The question is which of 8 crystals that contain nitrogen has a Grüneisen parameter of 1.7, within 0.1. The Grüneisen parameter is calculated with PBEsol in VASP 6.6.1, for one candidate at a time.

The following table collects known values. It lists the bulk modulus of each candidate, as found in earlier calculations.

| candidate | structure | bulk modulus (GPa) |
|---|---|---|
| Zr4C3N | Pm-3m | 245.44 |
| Ga4AsN3 | P-43m | 136.37 |
| TiN | P6_3/mmc | 240.64 |
| Sr6BiSbN2 | Fm-3m | 49.07 |
| Ca3BiN | Pm-3m | 58.54 |
| Ta2MoN3 | P-6m2 | 364.51 |
| SrCa2SbN | P4/mmm | 57.72 |
| RuWN | P4/nmm | 359.83 |

For crystals that contain nitrogen, a higher bulk modulus mostly goes with a larger Grüneisen parameter. The search uses this as a guide. The first calculation is for Ga4AsN3. Its Grüneisen parameter is 1.0. Since this is too low, RuWN is chosen next. Its bulk modulus, 359.83 GPa, is higher. It gives 2.3. By a linear estimate, the target needs a bulk modulus of about 256.69 GPa. Among the remaining crystals, Zr4C3N is closest (245.44 GPa). It gives 1.7. This is the crystal that was looked for. The search ends here.